At which biaxial strain in the (001) plane does the mean nearest-neighbour distance of MgZnO2 (P-4m2) come to 1.9869 Å, within 0.0007 Å? Calculations with PET-OMat-S, performed in UPET, are used to answer this. Calculations are available only at the following settings: -1.5, -0.75, 0, +0.75 and +1.5 %.

The first run, at 0 %, gives 1.9941 Å.

With the result too high, the next setting is chosen on the side indicated by physics: stretching a crystal usually moves its atoms apart. The run at -1.5 % returns 1.9873 Å. The result agrees with the target of 1.9869 Å within the tolerance, so no further runs are needed.